Here I looked for the share of Ca replaced by Sr that gives CaMg2 (P6_3/mmc) a lattice parameter c of 10.40 Å, allowing a deviation of 0.02 Å. All runs used PET-MAD-S 1.6 in UPET 0.3.1. Since the calculations can only be done at 0, 25, 50, 75 and 100 %, the question really comes down to which of these settings gets closest.

Starting at 0 %, the value is 10.18 Å.

Starting at an extreme setting has a useful consequence here: the value was too low, so every remaining candidate lies on the same side. The next run used 50 % and returned 10.35 Å.

From the last two runs, a linear estimate gives about 65 %. Taking the nearest available setting, 75 %, the result is 10.44 Å.

No setting hits the target. The results for 50 % and 75 %, which are neighbours in the range, bracket 10.40 Å, but neither is within the tolerance. The closer of the two is 75 %, at 10.44 Å. A straight line between them reaches 10.40 Å at about 64 %.